## Searching crystals of space group Pmm2 for a wanted volume per atom

Among 8 crystals of space group Pmm2, which one reaches a volume per atom of 28.9 Å³, to within 0.6 Å³? Candidates are calculated one by one with PBEsol in VASP. For all candidates the mean atomic mass is known in advance:

| candidate | mean atomic mass (u) |
|---|---|
| In8SbAs6P | 95.1 |
| In4PN3 | 66.5 |
| CoNiAsP | 55.9 |
| TiGeSnC | 62.8 |
| CdHgPBr | 106.0 |
| CsRb6Na5O12 | 39.7 |
| Sr2HfPbO6 | 65.7 |
| Ag3P | 88.6 |

Among crystals of space group Pmm2, the mean atomic mass and the volume per atom have mostly risen together in earlier results: where the mean atomic mass is higher, the volume per atom is usually larger. The search uses this as a guide. I start with CsRb6Na5O12, which gives 18.7 Å³. That is too low, so the next candidate should have a higher mean atomic mass: In4PN3, with 66.5 u. It gives 17.6 Å³. In4PN3 does not follow the rule of thumb: its result moved away from the target. So mean atomic mass is not the whole story. The search goes on. Since the value is too low, a higher mean atomic mass is needed. CdHgPBr has 106.0 u and gives 29.2 Å³. With this, the crystal that meets the target of 28.9 Å³ is found, and the search ends.